The target is a formation energy of -1.10 eV/atom, within 0.10 eV/atom, among 12 crystals of space group R32. Each candidate is calculated in turn with PBE, using VASP.

Each candidate's mean nearest-neighbour distance, taken from earlier calculations, is shown in the following table.

| candidate | mean nearest-neighbour distance (Å) |
|---|---|
| Sc2PbB2S7 | 2.05 |
| Mn6TeSe5 | 2.64 |
| LaAl2BO6 | 1.72 |
| Au3Pb2Sb3O8 | 2.28 |
| CrCoO3 | 1.94 |
| Zn5Sb | 2.67 |
| Ta3Nb3Pb2 | 2.77 |
| LaSn2PbO6 | 2.22 |
| Sr2Au3Sb3O8 | 2.26 |
| ZrTi2PbO6 | 2.05 |
| LaGa2BiO6 | 2.08 |
| CaSc2HfO6 | 2.04 |

The choice is guided by earlier results for crystals of space group R32: those with a larger mean nearest-neighbour distance mostly have a higher formation energy. The first candidate is Ta3Nb3Pb2, with a formation energy of 0.20 eV/atom. With the result too high, Au3Pb2Sb3O8 is chosen for its smaller mean nearest-neighbour distance of 2.28 Å. It returns -0.55 eV/atom. A straight line through the last two results puts the target at a mean nearest-neighbour distance of about 1.92 Å. Of the remaining candidates, CrCoO3 comes nearest (1.94 Å) and gives -1.51 eV/atom. On a straight line through the previous two results, the target falls at a mean nearest-neighbour distance of about 2.09 Å. Next is LaGa2BiO6 (2.08 Å), giving -2.06 eV/atom. The result for LaGa2BiO6 moved away from the target, against the rule of thumb, so the mean nearest-neighbour distance is not all that counts. With the result too low, Sr2Au3Sb3O8 is chosen for its larger mean nearest-neighbour distance of 2.26 Å. It returns -1.06 eV/atom. With this result, the crystal sought has been found, and the search stops after five runs.